A target ionisation energy among films that contain oxygen

Among 12 films that contain oxygen, we look for one with an ionisation energy of 5.81 eV, to within 0.09 eV. Each candidate is calculated in turn with PBEsol, using VASP. Before choosing, we list the mean nearest-neighbour distance of each candidate, which earlier calculations have already provided.

| candidate | crystal structure | film | mean nearest-neighbour distance (Å) |
|---|---|---|---|
| ZnWO4(001) | P2/c | 4.9 Å | 1.8074 |
| Sr2ZrHfO6(100) | I4/m | 8.6 Å | 2.1067 |
| NbNO(100) | I4_1md | 7.8 Å | 1.9140 |
| ZrHfO4(010) | P2_1/m | 7.2 Å | 2.0060 |
| Li2GeO3(110) | Cmc2_1 | 4.8 Å | 1.7716 |
| Zn2CdO3(010) | Imm2 | 5.0 Å | 1.9241 |
| TiO2(001) | P2_1/c | 4.9 Å | 1.8153 |
| MgZnO2(010) | Pmc2_1 | 16.8 Å | 1.9443 |
| Li4TaAlO6(010) | Amm2 | 5.2 Å | 1.8504 |
| TiGe2O6(001) | C2 | 5.8 Å | 1.7209 |
| ScInSO(11-20) | – | 7 Å, O at the surface | 2.1750 |
| Li2Ga2S3O(11-20) | – | 8 Å, O at the surface | 2.0024 |

Among films that contain oxygen, a larger mean nearest-neighbour distance has mostly gone with a lower ionisation energy in earlier results. We use this to decide which candidate to try.

The search begins with TiGe2O6(001), whose ionisation energy turns out to be 7.28 eV.

Too high. The next candidate, NbNO(100), has a larger mean nearest-neighbour distance of 1.9140 Å and gives 6.41 eV.

From a linear estimate based on the last two results, the target lies at a mean nearest-neighbour distance of about 2.0472 Å. The nearest remaining candidate, ZrHfO4(010) with 2.0060 Å, gives 5.85 eV.

That matches the target of 5.81 eV, so this crystal is the one sought.